Problem: at which biaxial strain in the (001) plane does the density of ZrHfO4 (P-4m2) reach 8.58 g/cm³, within 0.03 g/cm³? I answer this with PBEsol calculations in VASP. Only the following settings can be computed: -2, -1, 0, +1 and +2 %.

Starting at 0 %, I get 8.44 g/cm³. The result is too low. I know that stretching a crystal usually lowers its density, so the next setting is -2 %. It gives 8.70 g/cm³. A linear estimate from the last two runs puts the target at about -1.1 %. I use the nearest setting, -1 %, and obtain 8.57 g/cm³. This is within the tolerance, so the search ends here after three runs.